Picking a crystal by its maximum zone-centre phonon frequency without LO shift from crystals that contain indium

Among 11 crystals that contain indium, we want one whose maximum zone-centre phonon frequency without LO shift comes to 307.9 cm⁻¹, within 20.0 cm⁻¹. The calculations use PET-OMat-S in UPET, one candidate at a time. Each candidate's volume per atom is known from earlier calculations, as shown in this table:

| candidate | structure | volume per atom (Å³) |
|---|---|---|
| YGaInN3 | Imm2 | 12.638 |
| InNi6Bi | Pmm2 | 13.456 |
| In2Ag | antifluorite | 25.304 |
| LiLa2ZnIn2 | P-6m2 | 26.638 |
| InCo2Ge | Heusler | 13.959 |
| Li2GaInO4 | C2/m | 10.346 |
| In2NiF4 | I4/mmm | 17.129 |
| GaInCo6N2 | P4/mmm | 10.929 |
| Ga2In3As4P | R3m | 26.711 |
| AlIn6Sb4P3 | R3m | 31.167 |
| Sc2InBN4 | P2/m | 13.267 |

Here is a helpful pattern from earlier results: among crystals that contain indium, the maximum zone-centre phonon frequency without LO shift mostly falls as the volume per atom rises. So we let the volume per atom guide our choice.

We start with LiLa2ZnIn2. Its maximum zone-centre phonon frequency without LO shift comes out as 353.1 cm⁻¹.

Too high. So we look for a larger volume per atom and choose Ga2In3As4P, at 26.711 Å³. Its result is 305.5 cm⁻¹.

That is the crystal we wanted. The search ends here.